I searched for the strain along [001] under uniaxial stress at which the calculated band gap of CaS (rock salt) equals 4.710 eV within 0.004 eV. All runs used GLLB-SC in GPAW 26.7.0. The crystal structures were relaxed beforehand with a different method, PBE. I could run the calculations only at the following settings: -1, 0, +1 and +2 %.

My first calculation was made at +1 % and gave 4.774 eV. The value was too high. Since one run alone does not indicate the direction, a second run followed at +2 %, giving 4.798 eV. According to a linear estimate, the target lies at about -1.7 %. The run at -1 %, as close to this as the settings allow, gave 4.710 eV. This is within the tolerance, so the search ended there after three runs.